Our aim is to find the biaxial strain in the (0001) plane at which Cd6TeSe2S3 (P3m1) has a band gap of 1.21 eV, within 0.01 eV. To this end we carry out a series of TASK calculations in GPAW. Before these calculations were made, the crystal structures had been relaxed with a different method, PBE. The calculations, however, can be carried out only at -1.5, -0.75, 0, +0.75 and +1.5 %, so any answer has to come from among these settings.

We begin at 0 %, where the calculation yields 1.14 eV. Since the result is too low and one point does not reveal the direction, we try -1.5 % next and obtain 1.00 eV.

If we draw a straight line through the last two results, it meets the target at roughly +0.75 %. We therefore run at +0.75 %, the closest setting available, and obtain 1.21 eV. That falls within the tolerance, so no further runs are needed, and the search is complete after three runs.